This section searches 13 films with (101) faces for an ionisation energy of 7.082 eV ± 0.100 eV. Calculations use r2SCAN in VASP 6.6.1, one candidate at a time. Structure relaxation was carried out with PBEsol prior to the calculations reported here.

Table: band gap per candidate, from earlier calculations.

| candidate | crystal structure | film | band gap (eV) |
|---|---|---|---|
| InTe(101) | I4/mcm | 8.1 Å | 0.31 |
| BaZn2As2(101) | I4/mmm | 11.7 Å | 0.70 |
| Sc2BiSeBrO3(101) | – | 7 Å, Se at the surface | 2.93 |
| Sc2BiBrO4(101) | – | 7 Å, O at the surface | 3.24 |
| BaSrCl4(101) | P4/mmm | 16.3 Å | 5.73 |
| GeO2(101) | rutile | 9.7 Å | 2.33 |
| HfO2(101) | P4_2/nmc | 8.8 Å | 4.75 |
| BaRu2As2(101) | I4/mmm | 3.9 Å | 0.16 |
| NaGaTe2(101) | I4/mcm | 15.5 Å | 0.92 |
| Bi2SeO2(101) | I4/mmm | 7.4 Å | 2.12 |
| LaBiSe2O(101) | P4/nmm | 7.9 Å | 0.27 |
| Zr4HfO10(101) | I4/m | 8.5 Å | 4.43 |
| InTlSe2(101) | I4/mcm | 10.4 Å | 1.56 |

For films with (101) faces, earlier results indicate that the ionisation energy is mostly higher where the band gap is larger. Candidates are selected accordingly.

Candidate 1: BaZn2As2(101), result 4.639 eV.

The result falls short of the target. The next choice, Zr4HfO10(101), has a larger band gap of 4.43 eV and gives 6.619 eV.

A straight line through the last two results puts the target at a band gap of about 5.30 eV. Of the candidates left, BaSrCl4(101) comes nearest, at 5.73 eV, and it gives 7.441 eV.

Fitting a straight line to the last two points gives a band gap of about 5.16 eV. HfO2(101), at 4.75 eV, is the nearest match left. It yields 7.082 eV.

The result matches 7.082 eV, so this crystal is the one sought. The search ends after four runs.